Among 10 crystals of three elements, one is sought whose density equals 8.412 g/cm³ within 0.200 g/cm³. Each candidate is calculated in turn with MACE-MPA-0 in MACE. The table lists each candidate together with its mean atomic mass, which is already known.

```
candidate  structure  mean atomic mass (u)
LuCuSn        P6_3mc                119.08
CaCoO2        P4/mmm                 32.75
TaSiGe          F222                 93.89
NbSO            Cmmm                 46.99
AlInP2         P-4m2                 50.94
Au3Pd3Sn2      P-6m2                143.45
Sr4Te3Se       Pm-3m                101.53
AlPd2Si2       P-3m1                 59.20
Nb2SiC          Pmmn                 56.48
AlNiAg3           Cm                 81.86
```

Earlier results for crystals of three elements indicate that the mean atomic mass and the density mostly rise together. Candidates with a higher mean atomic mass are therefore expected to have a higher density.

For the first candidate, CaCoO2, the calculated density is 4.417 g/cm³. Because the last result is too low, the search moves to a crystal with a higher mean atomic mass, namely AlNiAg3 (81.86 u). The result is 8.447 g/cm³. Since this result is within the tolerance of the target value, the search among the candidates is complete.